# Search among crystals of space group Cm for a given band gap

This search looked for a crystal among 12 crystals of space group Cm whose band gap came to 1.19 eV within 0.10 eV, calculating each candidate in turn with HSE06+D3(BJ) in VASP. Structural relaxation had been carried out earlier with a different method, PBE.

The candidates and their known values of mean atomic mass were as follows.

```
candidate     mean atomic mass (u)
SiGeN2O                      28.95
ZnIn4SiN6                    53.07
GaIn5As2N4                   70.81
Al2GaIn9As12                 85.67
Al2Ga2P3N                    37.54
Rb2Na2Se3S3                  55.00
Cs2Rb2Se3S3                  76.98
AlIn5As4P2                   80.23
Rb2K2Se3S3                   58.22
GaIn5N6                      60.66
Cs5AgSe2S                   106.94
MgZn3O4                      35.56
```

For crystals of space group Cm, earlier results showed that the band gap was mostly smaller where the mean atomic mass was higher. The search made use of this.

GaIn5As2N4 was calculated first and gave 0.00 eV.

This was too low, so a crystal with a lower mean atomic mass came next: ZnIn4SiN6, with 53.07 u. It gave 1.11 eV.

With this result, the crystal that had been sought was found after two runs.